For Ta2Co3Mo3 (Amm2), the pressure is sought that brings the lattice parameter b to 5.152 Å, within 0.003 Å, using PBEsol calculations in SIESTA. Calculations are available only at 0, 3, 6 and 9 GPa.

The search starts at 0 GPa, which gives 5.172 Å. So far the result is too high. Because pressure usually shortens the lattice parameters, the search moves to 6 GPa. The result there is 5.136 Å.

Drawing a straight line through the last two points puts the target near 3.3 GPa. At 3 GPa, the nearest available setting, the value is 5.154 Å. The result lies close enough to 5.152 Å, within the tolerance, and the search is complete.